We search for the biaxial strain in the (001) plane that brings the mean nearest-neighbour distance of MnFeNi6 (P4/mmm) to 2.4349 Å ± 0.0030 Å, using PET-OMat-S in UPET. Calculations are available only at -3, -2, -1 and 0 %.

We start at -1 % and obtain 2.4835 Å. Because stretching a crystal usually moves its atoms apart, a value that is too high points to -3 % as the next setting. That run gives 2.4333 Å. With the result this close to 2.4349 Å, within the tolerance, no further runs are needed. The search took two runs.